Which of 13 crystals of two elements has a longitudinal speed of sound of 7.205 km/s, within 0.200 km/s? The longitudinal speed of sound is calculated with CHGNet 0.3.0 in the chgnet package, one candidate at a time.

The table below gives the mean atomic mass of each candidate, known in advance.

```
candidate     structure  mean atomic mass (u)
Ni3Sb        Cu3Au type                  74.5
GeO2             rutile                  34.9
Al2O3              R-3c                  20.4
SiC         zinc blende                  20.0
AlIr          CsCl type                 109.6
Na3As          P6_3/mmc                  36.0
NiSi             P4/mmm                  43.4
AlNi          CsCl type                  42.8
NbN              I4_1md                  53.5
Ga2O3               R-3                  37.5
Al2Au      antifluorite                  83.6
TaW2               Fmmm                 182.9
TiC           rock salt                  29.9
```

Earlier results for crystals of two elements show that those with a higher mean atomic mass mostly have a lower longitudinal speed of sound. This guides the choice of the next candidate.

First comes NiSi, with a longitudinal speed of sound of 5.942 km/s. The value lies below the target, so the next candidate needs a lower mean atomic mass. SiC, with 20.0 u, gives 9.364 km/s. A linear estimate through the last two points gives a mean atomic mass of about 34.8 u. The nearest candidate still untried is GeO2, at 34.9 u, and it gives 7.300 km/s. That matches the target of 7.205 km/s, so this is the crystal sought. The search stops here.